Crystals of space group P31m: search by longitudinal speed of sound

Among 10 crystals of space group P31m, a crystal is sought whose longitudinal speed of sound is 4.3 km/s ± 0.1 km/s. Candidates are calculated one by one with PBEsol in the unnamed plane-wave code. The table lists the mean nearest-neighbour distance of each candidate as obtained in earlier calculations.

| candidate | mean nearest-neighbour distance (Å) |
|---|---|
| Si9Ge2Sn | 2.3843 |
| Al2GaIn3N6 | 1.9601 |
| Mg3Zn2CdTe6 | 2.6946 |
| MgZn2Cd3O6 | 2.0160 |
| Al3GaIn2P6 | 2.3852 |
| In6AsN5 | 2.1927 |
| Mg3SiGe2P3N3 | 1.9763 |
| AlGa2Ag3S6 | 2.4057 |
| In5BN6 | 1.9060 |
| Al5GaN6 | 1.8955 |

For crystals of space group P31m, earlier results indicate that the longitudinal speed of sound is mostly lower where the mean nearest-neighbour distance is larger. The search uses this as a guide.

Starting with Si9Ge2Sn, the calculated longitudinal speed of sound is 6.8 km/s.

Since the value lies above the target, Mg3Zn2CdTe6 is chosen for its larger mean nearest-neighbour distance of 2.6946 Å. It yields 3.6 km/s.

Since the value lies below the target, AlGa2Ag3S6 is chosen for its smaller mean nearest-neighbour distance of 2.4057 Å. It yields 4.9 km/s.

For the target of 4.3 km/s, the results so far and the search rule place the mean nearest-neighbour distance of the wanted crystal between 2.4057 Å and 2.6946 Å. None of the untried candidates falls within these bounds. The nearest value found was 4.9 km/s, for AlGa2Ag3S6.